This search looks among 12 crystals that contain germanium for a band gap of 1.263 eV within 0.200 eV. Candidates are taken one by one, and each is calculated with r2SCAN+D3(BJ) in VASP. The crystal structures used here had been relaxed beforehand with PBEsol. Each candidate is listed with its mean atomic mass, which is known beforehand.

```
candidate,structure,mean atomic mass (u)
ZnGeP2,I-42d,49.99
Ge2SnN4,Imma,45.71
La5Ge3,P6_3/mcm,114.05
SiGe5N8,I-4,35.95
GeO2,rutile,34.88
BaGeO3,cubic perovskite,51.59
Mg2GeSnO6,R3,33.59
EuZnGe,Immm,96.66
Si2GeO6,C2,24.98
Si2GeC,R3m,35.20
Si3GeO8,P321,23.74
GeSn4C,Imm2,93.25
```

The choice is guided by earlier results for crystals that contain germanium, in which a higher mean atomic mass mostly goes with a smaller band gap.

The first candidate is GeSn4C, and its band gap comes out as 0.000 eV. The result is too low. Going to a lower mean atomic mass leads us to ZnGeP2 (mean atomic mass 49.99 u), with a result of 1.408 eV. The result is within the tolerance, so this is the crystal we were looking for.